A crystal with a chosen maximum zone-centre phonon frequency without LO shift among crystals that contain tungsten

Candidates from a set of 10 crystals that contain tungsten are calculated one at a time with PET-OMAD-S in UPET 0.3.1, until one shows a maximum zone-centre phonon frequency without LO shift of 1026.72 cm⁻¹ within 20.00 cm⁻¹.

The table collects the mean atomic mass of the candidates, which we know before starting.

| candidate | mean atomic mass (u) |
|---|---|
| Ta4WC5 (C2/m) | 96.8 |
| WP (WC type) | 107.4 |
| W3MoO12 (I4mm) | 52.5 |
| HfWMoC3 (P3m1) | 82.4 |
| MgW (Cmmm) | 104.1 |
| Na2ZrWS4 (P-6m2) | 56.2 |
| NbW3 (Cu3Au type) | 161.1 |
| TaW4Si9Ge (I4mm) | 82.8 |
| TaW2Si3 (Cm) | 105.5 |
| TaNb2WP4 (R3m) | 84.3 |

In earlier results for crystals that contain tungsten, the maximum zone-centre phonon frequency without LO shift is mostly lower where the mean atomic mass is higher. This guides which candidate we examine next.

For Na2ZrWS4, the first candidate, we obtain a maximum zone-centre phonon frequency without LO shift of 365.28 cm⁻¹.

To bring the value up, we select W3MoO12, whose mean atomic mass of 52.5 u is lower, and obtain 1026.83 cm⁻¹.

This crystal therefore matches the target of 1026.72 cm⁻¹, and the search stops after two runs.